Selecting from crystals of space group C2/m a crystal of given mean nearest-neighbour distance

This section follows a search among 11 crystals of space group C2/m for a mean nearest-neighbour distance of 2.2642 Å, within 0.0500 Å, in which the candidates are calculated one at a time with PBEsol in CP2K 2026.2.

What is known in advance is the mean atomic mass of each candidate, set out below.

| candidate | mean atomic mass (u) |
|---|---|
| Ta2O5 | 63.13 |
| LuScO3 | 53.58 |
| TaAs2 | 110.26 |
| Cs2BiSbTe4 | 138.37 |
| TaSb2 | 141.49 |
| Mo2As3 | 83.33 |
| TaP2 | 80.97 |
| Al3Cu | 36.12 |
| GeSn3O8 | 46.40 |
| Sr4SnPbO8 | 57.46 |
| Pb3Te2Se | 159.30 |

Earlier results for crystals of space group C2/m show that those with a higher mean atomic mass mostly have a larger mean nearest-neighbour distance as well, and this guides the choice among the candidates.

For the first candidate, Ta2O5, the mean nearest-neighbour distance is found to be 1.8634 Å. Since the result falls short of the target, we turn to a higher mean atomic mass and take TaAs2, with 110.26 u, which gives 2.6132 Å. The last two results, read as a straight line, place the target at a mean atomic mass of about 88.32 u. This points to Mo2As3, the nearest of the remaining candidates at 83.33 u, which gives 2.5278 Å. To bring the result down, a crystal with a lower mean atomic mass is chosen, namely TaP2 at 80.97 u, and it yields 2.4520 Å. Taken together, the results so far and the rule that guided the search place the wanted crystal at a mean atomic mass between 63.13 u and 80.97 u. None of the candidates not yet computed falls within that interval, so the search ends here without a match. The closest result was that of TaP2, at 2.4520 Å.